### Finding a crystal with a chosen volume per atom among crystals of space group Cmc2_1

We look for a crystal with a volume per atom of 26.38 Å³, give or take 0.60 Å³, among 13 crystals of space group Cmc2_1. Each candidate is calculated in turn with PET-OMat-S in UPET. The mean atomic mass is known beforehand for all candidates and is given in the following table.

\begin{tabular}{lr}
\hline
candidate & mean atomic mass (u) \\
\hline
YAl2N3 & 31 \\
Al2InN3 & 35 \\
Ag2SiTe3 & 104 \\
Mg3Se2S & 44 \\
Pt4Si3Ge & 117 \\
Ti2N2O & 28 \\
GaIn2N3 & 57 \\
MgZnCdO3 & 42 \\
Al2InP3 & 44 \\
LiSi2N3 & 18 \\
Sc2AlN3 & 26 \\
Sr2ZnAsP & 69 \\
Al2InAs3 & 66 \\
\hline
\end{tabular}

Among crystals of space group Cmc2_1, a higher mean atomic mass mostly goes with a larger volume per atom, according to earlier results. This guided which candidate to try next.

We start with Ag2SiTe3, which gives 31.29 Å³. To bring the value down, we take Sr2ZnAsP, which has a lower mean atomic mass (69 u). This gives 26.72 Å³. This crystal therefore meets the requirement, which completes the search after two runs.